Calculations with PBEsol in VASP tell us at which biaxial strain in the (100) plane the density of Zn2Al3GaO8 (Cm) equals 4.682 g/cm³ within 0.007 g/cm³. Only the settings 0, +0.8, +1.6 and +2.4 % are available for a run, and the search stays within them.

A first run at 0 % returns 4.825 g/cm³. The current result is too high. Since stretching a crystal usually lowers its density, the next run moves to +1.6 %, which gives 4.726 g/cm³.

The last two runs, joined by a straight line, point to about +2.31 %. At +2.4 %, the nearest available setting, we find 4.678 g/cm³. The search ends here, since the result matches 4.682 g/cm³ within the tolerance.